The aim is to find the biaxial strain in the (111) plane at which the strain normal to the plane of Ti3AlN (Pm-3m) reaches 3.8 % within 0.3 %. Each run uses r2SCAN in VASP. Only the settings -3, -1.5, +1.5 and +3 % are available for calculation.

The search starts at +3 %, which gives -3.0 %. The search has so far given a value that is too low. We used the fact that a crystal that is stretched in a plane usually gets thinner across it to choose the next setting. That setting is -1.5 %. The result is 2.0 %. A linear estimate from the last two runs places the target near -3.1 %. The run at -3 %, the nearest available setting, gives 3.8 %. The deviation from 3.8 % is within the tolerance. In total, the search took three runs.